Which pressure gives SnSiO4 (Pmmm) an effective hole mass of 1.71 mₑ, within 0.01 mₑ? Calculations with PBE+D3(BJ) in SIESTA settle this. We take the structures from an earlier relaxation with PBE. The workflow accepts only 0, 5, 10 and 20 GPa as settings, so the answer has to come from this list.

We begin with 0 GPa, which gives 1.76 mₑ.

Our first run sits at an extreme setting, and its value comes out too high. Only settings on one side remain, so we try 5 GPa next, which gives 1.72 mₑ. That is within the tolerance, so no further runs are needed.